For Zn2CdHgS4 (Cm), the question was which biaxial strain in the (010) plane would bring the band gap to 2.635 eV, within 0.005 eV. Runs with PBE0@PBE in GPAW were made to settle it. We took the crystal structures as previously relaxed with r2SCAN. Calculations were limited to the settings -3.6, -2.4, -1.2 and 0 %.

Starting at -2.4 %, we found 2.616 eV. Too low, but one run alone did not reveal which way to move. A run at -1.2 % followed and gave 2.591 eV. According to a straight line through the two latest points, the target lay near -3.3 %. A run at -3.6 %, as close to this as possible, gave 2.632 eV. This fell within the tolerance, so the search was complete after three runs.